### A target maximum atomic spin moment among crystals of the NiAs type

The goal is to find, among 9 crystals of the NiAs type, a crystal whose maximum atomic spin moment is 2.8 μB to within 0.2 μB. The maximum atomic spin moment was computed with PBEsol in the unnamed code, candidate by candidate. For each candidate, the mean nearest-neighbour distance is already available from earlier calculations:

| candidate | mean nearest-neighbour distance (Å) |
|---|---|
| MnAs | 2.4563 |
| MnSb | 2.6764 |
| SmY | 3.5680 |
| SmGd | 3.5784 |
| CrS | 2.3735 |
| CrTe | 2.7602 |
| CrAs | 2.4838 |
| VSe | 2.5534 |
| NdSm | 3.5595 |

What helps here is that, in earlier results for crystals of the NiAs type, a larger mean nearest-neighbour distance has mostly come with a larger maximum atomic spin moment. So the mean nearest-neighbour distance can guide which one to check. The first calculation is for VSe. It gives 1.7 μB. That's too low, so next is a crystal with a larger mean nearest-neighbour distance: CrTe, at 2.7602 Å. It gives 3.2 μB. Going by a straight line through the last two results, the target sits at roughly 2.7051 Å in mean nearest-neighbour distance. Next is MnSb (2.6764 Å), the closest match left, at 2.9 μB. It's within the tolerance, so this is the one. Total: three runs.